The task is to find, among 9 crystals of space group P2_1/c, a crystal with a minimum direct gap of 1.5 eV, to within 0.1 eV. Each candidate is calculated separately with revPBE in GPAW. The crystal structures were relaxed beforehand with PBEsol, a different method from the one used for these values. The table below gives the mean atomic mass of each candidate, which is known in advance.

```
candidate  mean atomic mass (u)
FeAsS                        54
SnSiO4                       35
TiO2                         27
OsAsS                        99
PdPtSe4                     103
SiGeO4                       27
ZnGeN2                       42
ZrHfO4                       56
SiP2O7                       20
```

Among crystals of space group P2_1/c, a higher mean atomic mass has mostly gone with a smaller minimum direct gap in earlier results. This helps us decide which candidate to try.

We begin with ZrHfO4. Its minimum direct gap comes out as 3.8 eV.

That is too high, so next we pick a crystal with a higher mean atomic mass: PdPtSe4, at 103 u. It gives 0.5 eV.

The value is below the target. We therefore choose OsAsS, which has a lower mean atomic mass of 99 u, and obtain 1.5 eV.

That is close enough to 1.5 eV, and the search ends with this crystal.